The aim is the biaxial strain in the (100) plane that brings the mean nearest-neighbour distance of NiPdSiGe (P4mm) to 2.412 Å, within 0.002 Å. Calculations with PBE in CP2K answer this. Runs exist for -1.6, -0.8, 0 and +1.6 % and for no other setting.

A first run at 0 % gives 2.393 Å.

+1.6 % is chosen next because the value is too low and stretching a crystal usually moves its atoms apart. It gives 2.411 Å. This meets the target within tolerance, which ends the search.